Finding the biaxial strain in the (001) plane that gives LaFePtGe2 (I-4m2) a target density

We want to find the biaxial strain in the (001) plane at which LaFePtGe2 (I-4m2) has a density of 9.361 g/cm³, to within 0.030 g/cm³, using MACE-MPA-0 in MACE. Only the settings -3, -1.5, 0, +1.5 and +3 % are available for runs, so the search is limited to these.

At 0 %, the first calculation yields 9.477 g/cm³. Our current value is too high. Physics points the way here: stretching a crystal usually lowers its density. Following that, we moved to +1.5 % and obtained 9.346 g/cm³. This lies within the tolerance of the target, so the search ends here, after two runs.